A screen of films with (11-20) faces for a chosen ionisation energy

To find a crystal with an ionisation energy of 5.21 eV (tolerance 0.05 eV) among 9 films with (11-20) faces, we calculated candidates individually with PBEsol in the unnamed code. Values of the band gap from earlier calculations are available for all candidates and are collected in the table below.

| candidate | crystal structure | film | band gap (eV) |
|---|---|---|---|
| Mg2TeS(11-20) | P3m1 | 8.6 Å | 2.5 |
| ZnSe(11-20) | wurtzite | 8.0 Å | 2.2 |
| MgCdS2(11-20) | P3m1 | 8.1 Å | 2.5 |
| AlIn4Sb2P3(11-20) | R3m | 4.3 Å | 1.6 |
| ScAlGaN3(11-20) | P3m1 | 6.4 Å | 2.0 |
| Si2GeSn(11-20) | R3m | 10.2 Å, H-capped | 0.8 |
| Ga2InB2Sb5(11-20) | R3m | 4.1 Å | 1.0 |
| GaAgBrN(11-20) | R3m | 5.0 Å | 0.7 |
| SnPb4Se5(11-20) | R-3m | 8.6 Å | 0.8 |

Earlier results for films with (11-20) faces show that those with a larger band gap mostly have a higher ionisation energy, and this trend guided the choice of candidates.

1. For ZnSe(11-20), the first candidate, the calculated ionisation energy is 5.85 eV.
2. Next, Ga2InB2Sb5(11-20) was chosen for its smaller band gap of 1.0 eV, since the previous value was too high. It yields 5.03 eV.
3. With the value below the target, we turned to AlIn4Sb2P3(11-20), whose band gap is larger at 1.6 eV, giving 5.24 eV.

No other candidates were needed, because this crystal meets the target of 5.21 eV within the tolerance.